Finding the pressure that gives IrSn2 (fluorite) a chosen volume per atom

Our task is to find the pressure that brings the volume per atom of IrSn2 (fluorite) to 22.23 Å³, within 0.04 Å³. Each trial is a calculation with PBE, run in SIESTA. Runs can only be made at 0, 1, 2 and 4 GPa.

Our first run is at 2 GPa. It yields 22.06 Å³. Here the result is too low. Since pressure lowers the volume per atom, we can tell where to look rather than guess. The next run uses 1 GPa, and it yields 22.25 Å³. The result lies within the tolerance, so no further runs are needed. Between the runs, an interpolation places exactly 22.23 Å³ at about 1.11 GPa.